### Finding the pressure that gives H6C12S4N2Cl2O (P-1) a desired lattice parameter c

To find out which pressure gives H6C12S4N2Cl2O (P-1) a lattice parameter c of 15.40 Å, within 0.02 Å, we carry out a series of r2SCAN+D3(BJ) calculations in the unnamed plane-wave code. Calculations are available only at the following settings: 0, 1.5, 3 and 6 GPa.

The first run, at 0 GPa, gives 15.66 Å. The value so far is too high. Since pressure usually shortens the lattice parameters, the next setting to try is 3 GPa, which gives 15.40 Å. With that, the target is met within the tolerance, and the search ends.